Here we search for the biaxial strain in the (11-20) plane at which the mean nearest-neighbour distance of WN (WC type) equals 2.175 Å to within 0.001 Å, using PBEsol in VASP. We can only run the calculation at -1.5, -1, -0.5 and 0 %.

The first run, at 0 %, gives 2.185 Å. The value so far is too high. Since stretching a crystal usually moves its atoms apart, the next setting to try is −0.5 %, which gave 2.176 Å. This meets the target of 2.175 Å within the tolerance, so no further runs are needed.